### Finding a crystal with a chosen longitudinal speed of sound among crystals that contain nitrogen

Our search covers 8 crystals that contain nitrogen. The target is a longitudinal speed of sound of 7.50 km/s with a tolerance of 0.05 km/s. Each step is one calculation with PBEsol in the unnamed plane-wave code.

The volume per atom of each candidate has been calculated before. These results are collected below.

| candidate | structure | volume per atom (Å³) |
|---|---|---|
| Ta4NbN5 | P-6m2 | 10.64 |
| Hf3VN4 | Pmmm | 10.83 |
| GaCd3N | Pm-3m | 18.78 |
| LuTaN2 | P6_3/mmc | 11.35 |
| Ti3AlN4 | R-3m | 9.08 |
| Ti3N | P6_322 | 13.46 |
| In2Co6CN | Fm-3m | 10.90 |
| ZrMo2CN2 | P3m1 | 10.65 |

Among crystals that contain nitrogen, a larger volume per atom has mostly gone with a lower longitudinal speed of sound in earlier results. This helps us decide which candidate to try.

The first candidate is GaCd3N, which gives 3.54 km/s. That is too low, so next we pick a crystal with a smaller volume per atom: Ti3N, at 13.46 Å³. It gives 7.47 km/s. The calculation for Ti3N gives 7.47 km/s, which is close enough. This is the answer.